The question is which of 10 crystals of space group P6_3/mmc reaches an elastic constant C12 of 66 GPa, within 7 GPa. I compute the candidates one by one with MACE-MPA-0 in MACE.

Earlier calculations provide the mean nearest-neighbour distance for each candidate, as follows.

```
candidate  mean nearest-neighbour distance (Å)
CrMoN2                                  2.1014
Hf2InN                                  2.4534
Zr3C2                                   2.2766
GdZnTl                                  2.9311
Ti4Al3C6                                2.0705
MnBeN2                                  1.9344
Li2GeC                                  2.3117
LaZnPd2                                 2.7815
CoCuPt                                  2.4842
LuTaN2                                  2.2469
```

In earlier results for crystals of space group P6_3/mmc, the elastic constant C12 mostly falls as the mean nearest-neighbour distance rises, so a larger mean nearest-neighbour distance points to a lower elastic constant C12. I picked candidates on that basis.

1. CrMoN2 comes first, and its elastic constant C12 is 237 GPa.
2. The result is too high. I move to a larger mean nearest-neighbour distance and try CoCuPt (2.4842 Å), which gives 211 GPa.
3. To bring the value down, I pick LaZnPd2, with a larger mean nearest-neighbour distance (2.7815 Å), and get 62 GPa.

With this result, the search is complete. This is the crystal I was after.